There are 9 crystals of space group Pmm2 to choose from. The aim is a shear modulus of 18 GPa, within 3 GPa. Candidates are calculated one after the other with PET-OMAD-S in UPET 0.3.1. We begin with known results. Earlier calculations provide the volume per atom of each candidate, as listed below.

```
candidate     volume per atom (Å³)
GeSn6C5                      17.55
In3BAs2P2                    22.49
B4SbAs2P                     14.00
Ta2WMoP4                     14.75
ZnAg6Sn                      17.02
TiCu6Mo                      12.42
MgHf2Nb                      20.20
ScAgTeS                      22.20
In3AgSbAsSe2                 29.30
```

Earlier results suggest a rule that holds for crystals of space group Pmm2. Where the volume per atom is larger, the shear modulus is mostly lower. We follow this rule in choosing candidates. First, ZnAg6Sn is calculated. Its shear modulus is 27 GPa. Too high. We move to a larger volume per atom and select GeSn6C5, with 17.55 Å³. There the value is 65 GPa. This result for GeSn6C5 runs against the rule of thumb. Other factors besides the volume per atom play a part. The search proceeds. With the value too high, In3BAs2P2 is chosen next for its larger volume per atom of 22.49 Å³. The calculation returns 33 GPa. This is too high. The next candidate should have a larger volume per atom. We take In3AgSbAsSe2, with a volume per atom of 29.30 Å³. It gives 17 GPa. The search is complete after four runs. This is the crystal sought.